One at a time, 11 crystals of four elements are calculated with PBE in VASP until one has a formation energy of −2.321 eV/atom, within 0.090 eV/atom.

Earlier calculations supply the following values of mean nearest-neighbour distance:

| candidate | structure | mean nearest-neighbour distance (Å) |
|---|---|---|
| HfZn2SiO6 | R3 | 1.8903 |
| NaLi3Nb4O12 | R3 | 1.9593 |
| TiMoCS | P-6m2 | 2.2461 |
| CaMgAsBr | Pmm2 | 2.7061 |
| MnCoNi3Pt3 | P-4m2 | 2.5919 |
| KInH2O2 | Amm2 | 1.4409 |
| Ga2B2SbP3 | Fmm2 | 2.1559 |
| CoPdPt2Si4 | Pm | 2.3755 |
| CoPtRuSi6 | Imm2 | 2.3603 |
| Ti2AlIn3O9 | P-3m1 | 2.0246 |
| MnCdPb2O4 | P4/mmm | 2.1982 |

For crystals of four elements, earlier results link a larger mean nearest-neighbour distance to a higher formation energy in most cases, which guides the choice of candidate. The search starts with MnCdPb2O4: −1.072 eV/atom. This is more than the target, which points toward a smaller mean nearest-neighbour distance. HfZn2SiO6, with 1.8903 Å, gives −2.320 eV/atom. The search therefore ends here with the crystal sought.